Among 12 crystals of space group I-4m2, a crystal is sought whose transverse speed of sound equals 3.3 km/s to within 0.1 km/s. Candidates are calculated one after the other with PBE in the unnamed code.

The following table lists the volume per atom of the candidates, taken from earlier calculations.

\begin{tabular}{lr}
\hline
candidate & volume per atom (Å³) \\
\hline
Cd2HgSe2S & 28.7 \\
Hg3TeS2 & 30.0 \\
RbGaF4 & 19.2 \\
Zn3TeS2 & 23.0 \\
Al3As2P & 22.6 \\
In3Sb2As & 34.1 \\
GaIn4P5 & 25.3 \\
LuNbSiGeO8 & 11.6 \\
TiSnO4 & 13.0 \\
GaIn4Bi5 & 38.9 \\
LuNbGe2O8 & 12.0 \\
Cd3TeS2 & 29.1 \\
\hline
\end{tabular}

Within crystals of space group I-4m2, earlier results show a lower transverse speed of sound mostly accompanying a larger volume per atom, which guides the selection. A first calculation for RbGaF4 yields 1.4 km/s. As the value falls short of the target, the next candidate is chosen with a smaller volume per atom. This is LuNbSiGeO8 (11.6 Å³), which yields 3.8 km/s. A straight line through the last two results puts the target at a volume per atom of about 13.2 Å³. Of the remaining candidates, TiSnO4 comes nearest (13.0 Å³), and it gives 3.1 km/s. Since the value is too low, a candidate with a smaller volume per atom follows, namely LuNbGe2O8 with 12.0 Å³. The calculation gives 3.6 km/s. The search ends here without a match. Taken together with the guiding rule, the results so far place the volume per atom of the wanted crystal between 12.0 Å³ and 13.0 Å³, yet none of the untried candidates falls in this interval. The closest result, obtained after four runs, was that of TiSnO4, at 3.1 km/s.